To find a crystal among 13 films that contain selenium whose electron affinity equals 4.67 eV within 0.07 eV, we calculated the electron affinity candidate by candidate using r2SCAN+D3(BJ) in VASP 6.6.1. Structural relaxation had been carried out separately with PBEsol before the properties were computed.

For each candidate, the band gap obtained in earlier calculations is given in the table below.

<table>
<tr><th>candidate</th><th>crystal structure</th><th>film</th><th>band gap (eV)</th></tr>
<tr><td>HgSe(110)</td><td>zinc blende</td><td>13.1 Å</td><td>0.449</td></tr>
<tr><td>BaSeS3(001)</td><td>P2_1/m</td><td>20.4 Å</td><td>1.289</td></tr>
<tr><td>Cd2HgSeS2(11-20)</td><td>P3m1</td><td>8.4 Å</td><td>1.577</td></tr>
<tr><td>CdSe(11-20)</td><td>wurtzite</td><td>10.8 Å</td><td>1.872</td></tr>
<tr><td>Na2Li2TeSe(11-20)</td><td>R3m</td><td>4.7 Å</td><td>2.894</td></tr>
<tr><td>MgSe(10-10)</td><td>wurtzite</td><td>14.6 Å</td><td>3.225</td></tr>
<tr><td>Zn5TeSe2S2(100)</td><td>Imm2</td><td>6.0 Å</td><td>1.795</td></tr>
<tr><td>Hg2TeSe(110)</td><td>Pmc2_1</td><td>7.7 Å</td><td>0.873</td></tr>
<tr><td>GaCuSe2(110)</td><td>I-42d</td><td>5.9 Å</td><td>0.775</td></tr>
<tr><td>Sb4Te3Se3(010)</td><td>C2/m</td><td>8.3 Å</td><td>0.828</td></tr>
<tr><td>Mg2Si2SeO5(100)</td><td>–</td><td>12 Å, Se at the surface</td><td>1.237</td></tr>
<tr><td>ZnHg4Se5(11-20)</td><td>R3m</td><td>8.5 Å</td><td>1.013</td></tr>
<tr><td>ZnHgSe2(10-10)</td><td>P6_3mc</td><td>10.8 Å</td><td>0.814</td></tr>
</table>

Earlier results for films that contain selenium show that those with a larger band gap mostly have a smaller electron affinity, and this trend guided the choice among the candidates. For the first candidate, Mg2Si2SeO5(100), we obtain an electron affinity of 2.92 eV. As the value lies below the target, the search continued with HgSe(110), which has a smaller band gap of 0.449 eV and gives 5.00 eV. A straight line through the last two results puts the target at a band gap of about 0.574 eV. Of the candidates left, GaCuSe2(110) comes nearest, with 0.775 eV. It gives 4.71 eV. This crystal is therefore the one sought, and the search ended after three runs.